For SiC (P6_3mc), where does the isotopically pure lattice thermal conductivity at 300 K hit 357.0 W/(m K), to within 5.0 W/(m K), as we vary the strain along [0001] under uniaxial stress? We find out with PET-MAD-S 1.6 in UPET 0.3.1. Now, runs can be done at -1.5, 0, +1.5 and +3 %, but not at any other setting.

The first run is at 0 %, and it comes out at 388.4 W/(m K). That is too high, and from a single run we can't tell which way to move, so the second run goes at -1.5 %. It gives 423.6 W/(m K). Following a straight line through the last two results lands us near +1.3 %. Running at the closest setting, +1.5 %, we get 359.7 W/(m K). This lands close enough to 357.0 W/(m K), so we are done after three runs.